Among 11 crystals of four elements, which one has a maximum zone-centre phonon frequency without LO shift of 300.0 cm⁻¹, within 20.0 cm⁻¹? I find out with PET-OMat-S calculations in UPET, one crystal at a time. Here is the mean nearest-neighbour distance of each candidate, as known from previous calculations.

| candidate | mean nearest-neighbour distance (Å) |
|---|---|
| Zr2Nb2WC5 (R-3m) | 2.257 |
| ZnSiAsP (R3m) | 2.352 |
| VPdTe2S2 (P2/m) | 2.481 |
| BaCaHf2O6 (P4/mmm) | 2.245 |
| Zn2CdHgTe4 (Cm) | 2.732 |
| Hf2CrCN2 (P3m1) | 2.173 |
| Sc2GaBBi4 (P3m1) | 2.692 |
| Hf2CrWN2 (P4mm) | 2.169 |
| Ga3InBAs5 (R3m) | 2.392 |
| Ti6AlBSb (P-6) | 2.556 |
| AlGa3In2N6 (Pm) | 1.978 |

For crystals of four elements, a larger mean nearest-neighbour distance has mostly gone with a lower maximum zone-centre phonon frequency without LO shift in earlier results, and this guides my choice. I start with ZnSiAsP. The calculation gives 418.4 cm⁻¹. Since the value is too high, I move to VPdTe2S2, whose mean nearest-neighbour distance is larger at 2.481 Å. The result is 311.2 cm⁻¹. That fits 300.0 cm⁻¹ within the tolerance, and the search ends after two runs.